## TaMnAlRu (F-43m): volume per atom against biaxial strain in the (001) plane

We look for the biaxial strain in the (001) plane that brings the volume per atom of TaMnAlRu (F-43m) to 13.40 Å³. A deviation of 0.01 Å³ is allowed. The method is LDA, in VASP. The available settings are -1.5, -1, -0.5 and 0 %, and no others.

The calculation at 0 % comes first. It gives 13.47 Å³. The result is too high. Recall that stretching a crystal usually gives it more volume. We therefore try -1 % and get 13.33 Å³. From the last two runs, a straight line puts the target at about -0.50 %. The nearest setting is -0.5 %. There we get 13.40 Å³. This is within the tolerance. The search ends.